### Search for the share of Sc replaced by Y at which ScInO3 (R3c) reaches a set density

The question is at which share of Sc replaced by Y the density of ScInO3 (R3c) reaches 5.875 g/cm³, within 0.020 g/cm³. I answer it with SevenNet-0 calculations in SevenNet 0.13.0. I can run the calculations only at the following settings: 0, 25, 50, 75 and 100 %.

I start at 0 %. The result is 5.461 g/cm³. 25 % is my second choice: the first run sat at one end of the available settings and returned a value that was too low, so the remaining options all lie on one side. The run with 25 % gives 5.576 g/cm³. A straight line through the last two runs reaches the target at about 90 %. The nearest available setting is 100 %, which gives 5.924 g/cm³. The target lies between the results at 25 % and 100 %, so I run at 75 %, which lies between them. It gives 5.806 g/cm³. The search ends without a match. Neighbouring settings 75 % and 100 % bracket the target of 5.875 g/cm³, yet both results stay outside the tolerance. I record 100 % as the closest, with 5.924 g/cm³, and note that linear interpolation puts the target at about 90 %.

All runs described so far are summarized below in the order in which I carried them out.

\begin{tabular}{lr}
\hline
share replaced (\%) & density (g/cm³) \\
\hline
0 & 5.461 \\
25 & 5.576 \\
100 & 5.924 \\
75 & 5.806 \\
\hline
\end{tabular}